This search looks for the biaxial strain in the (010) plane at which the volume per atom of WMo (Cmme) comes to 15.81 Å³, within 0.04 Å³, using PBE in the unnamed code. The search is limited to the settings -2, -1, 0, +1 and +2 %.

We start at 0 % and obtain 15.97 Å³. Because stretching a crystal usually gives it more volume, a result that is too high points to −1 % as the next setting. That run gives 15.79 Å³. This lies within the tolerance of the target, so the search ends here. Interpolated between the runs, exactly 15.81 Å³ lies at roughly −0.89 %.